Runs with PBEsol in Quantum ESPRESSO 7.5 are used to pin down the biaxial strain in the (001) plane at which the mean nearest-neighbour distance of SrRuO3 (I4/mcm) equals 2.0776 Å, to within 0.0008 Å. We can run at -1.6, -0.8, 0, +0.8 and +1.6 % and at no other settings.

A first calculation at +0.8 % comes out at 2.0873 Å.

Current result too high. Physically, stretching a crystal usually moves its atoms apart. That points towards 0 %, which returns 2.0846 Å.

A straight line through the last two runs reaches the target at about -2.07 %. The nearest setting available is -1.6 %, which gives 2.0723 Å.

By a linear estimate the target sits at about -0.91 %, so the next run is at the nearest available setting, -0.8 %. Result: 2.0781 Å.

That is near enough to 2.0776 Å. Search finished after four runs.